Search over thickness of a film with (110) faces for the target ionisation energy of Na2S (antifluorite)

The goal is the thickness of a film with (110) faces that brings the ionisation energy of Na2S (antifluorite) to 4.645 eV, with a tolerance of 0.005 eV. The runs use PBE+D3(BJ) in CP2K. A relaxation with LDA precedes these calculations and supplies the crystal structures. Only the settings 6.8, 11.3, 15.8 and 20.3 Å are available for runs.

Starting at 11.3 Å, the calculation gives 4.615 eV.

This is too low, and one run does not show which way to move, so the second run goes to 15.8 Å. It gives 4.646 eV.

That is within the tolerance, which ends the search after two runs.